The question here concerns Zr2AlC (P6_3/mmc): for what strain along [0001] under uniaxial stress is its volume per atom equal to 17.077 Å³, within 0.010 Å³? I address it with PBEsol, as implemented in VASP. Calculations are available only at the following settings: -1, -0.5, 0, +0.5 and +1 %.

The run at -0.5 %, with which I began, gives 16.976 Å³. The search has so far produced a value that is too low. As stretching a crystal usually gives it more volume, the setting to try next is 0 %. Its result is 17.025 Å³. On a linear estimate from the last two runs, the target lies at about +0.53 %. The next run was therefore at +0.5 %, which is as close as the settings allow, and it gives 17.078 Å³. This lies within the tolerance of the target, so I end the search here, after three runs.